We require the biaxial strain in the (11-20) plane that brings the minimum direct gap of ZnGeO3 (R-3) to 2.30 eV (tolerance 0.02 eV). Runs were made with VASP at the PBEsol level. Runs are limited to -1.5, 0, +1.5 and +3 %, and no intermediate settings are available.

Starting at +3 %, the value obtained is 2.20 eV. Because the first setting was at the edge of the range and its value was too low, the remaining settings all lie in one direction. 0 % follows and returns 2.50 eV.

Drawing a straight line through the two most recent results puts the target near +2.0 %. At +1.5 %, the closest available setting, the result is 2.31 eV. That lies within tolerance, and no further runs are needed.

The runs described above are listed below in the order in which they were carried out.

```
strain (%)	minimum direct gap (eV)
3	2.20
0	2.50
1.5	2.31
```